**Tuning the mean nearest-neighbour distance of GaAgSe2 (I-42d) by biaxial strain in the (001) plane**

For GaAgSe2 (I-42d), the question was at which biaxial strain in the (001) plane its mean nearest-neighbour distance would equal 2.4915 Å, to within 0.0010 Å. Runs with PBEsol in GPAW 26.7.0 were made to answer it. Runs were possible at 0, +1.5, +3 and +4.5 % and at no intermediate or further settings.

Starting at 0 %, the first result was 2.4774 Å. Because stretching a crystal usually moves its atoms apart, and the value obtained so far was too low, the appropriate next setting was +3 %. It gave 2.4909 Å. The result lay within the tolerance of the target, so the search for 2.4915 Å was complete after two runs.